## Search over biaxial strain in the (110) plane for the strain normal to the plane of SiGe (zinc blende)

This section finds, by PBE calculations in CP2K, the biaxial strain in the (110) plane at which the strain normal to the plane of SiGe (zinc blende) comes within 0.070 % of 0.391 %. Calculations are available only at -1.6, -0.8, +0.8 and +1.6 %.

An initial calculation at -1.6 % gives 0.761 %. The result is too high. The next setting, +0.8 %, was taken on the side indicated by the fact that a crystal that is stretched in a plane usually gets thinner across it. It gave -0.329 %. By a linear estimate from the two latest runs, the target lies at about -0.79 %. The run is made at -0.8 %, the nearest possible setting, and gives 0.364 %. This satisfies the tolerance for the target value 0.391 %, and the search ends after three runs.